Selection among crystals that contain gallium of a crystal with a prescribed minimum direct gap

Among 9 crystals that contain gallium, a crystal is sought whose minimum direct gap is 2.5 eV, to within 0.1 eV. For this purpose the minimum direct gap is calculated candidate by candidate with rSCAN using VASP 6.6.1. All calculations were performed on structures that had been relaxed with PBE beforehand. Values of the mean atomic mass, known beforehand for every candidate, are collected in the following table.

```
candidate           mean atomic mass (u)
ScAlGaN3 (Imm2)                       31
ScGaCu2O4 (P-3m1)                     38
AlGa4P5 (I-4m2)                       46
GaInBi2O6 (P-6m2)                     70
YGa2InN4 (Pmm2)                       50
Al3Ga2Sb4As (Imm2)                    78
AgGaS2 (I-42d)                        60
GaAgSbCl (R3m)                        84
LaYGa2O6 (P4/mmm)                     46
```

The selection makes use of the observation, from earlier results for crystals that contain gallium, that a higher mean atomic mass is mostly accompanied by a smaller minimum direct gap.

For the first candidate, YGa2InN4, the calculation gives 0.4 eV. This result is too low, so a crystal with a lower mean atomic mass is taken next: ScAlGaN3, with a mean atomic mass of 31 u. It gives 2.5 eV. This crystal meets the target of 2.5 eV within the tolerance and is thus the one that was sought. The search required two runs.